A search was undertaken among 11 crystals of three elements for a mean nearest-neighbour distance of 2.5371 Å, within 0.0300 Å. Candidates are treated individually, with PET-OMAD-S+D3(BJ) in UPET.

Each candidate's mean atomic mass, known beforehand, is given in the following table.

```
candidate,mean atomic mass (u)
HfSi5C6 (P3m1),32.6
HfSnC2 (Cm),80.3
Mg3CdSe4 (Amm2),62.7
Ga2InN3 (P3m1),49.4
GaB3N4 (Imm2),19.8
Zn5Te3Se2 (I-4m2),86.8
Al4Se3S (P3m1),47.1
YSc2N3 (P-3m1),36.8
MgTiO3 (R-3),24.0
AlIn3As4 (Pmm2),83.9
BiPS4 (I-4),61.4
```

Within crystals of three elements, earlier results suggest that the mean nearest-neighbour distance is mostly larger where the mean atomic mass is higher. The candidates are chosen with this in mind.

1. The search started from Al4Se3S, for which the calculated mean nearest-neighbour distance is 2.4010 Å.
2. The result lies below the target. Accordingly, BiPS4 was selected, whose mean atomic mass of 61.4 u is higher. Its calculation yielded 2.1842 Å.
3. Contrary to the guiding tendency, BiPS4 led away from the target, which suggests that factors other than mean atomic mass play a part. Further candidates are examined below. Because the result is too low, a candidate with a higher mean atomic mass followed, namely AlIn3As4 with 83.9 u. The calculated value is 2.5215 Å.

As this agrees with the target of 2.5371 Å, the crystal in question is the one sought, found after three runs.